Determination of the shear strain between [001] and [100] at which PdPtSi2 (Pmn2_1) attains a specified mean nearest-neighbour distance

The mean nearest-neighbour distance of PdPtSi2 (Pmn2_1) is to be brought to 2.4402 Å, within 0.0007 Å, by adjusting the shear strain between [001] and [100]. Each run is a CHGNet 0.3.0 calculation in the chgnet package. Only the settings 0, +1.12, +2.25 and +3.38 % may be used for the runs.

The initial run is made at 0 % and gives 2.4447 Å. At the extreme setting used first, the value was too high. This leaves only the settings on one side to be tried. The run at +1.12 % gives 2.4397 Å.

With 2.4397 Å at +1.12 %, the result is within tolerance, and the search ends after two runs. Interpolated between the calculated points, a value of exactly 2.4402 Å lies at about +1.01 %.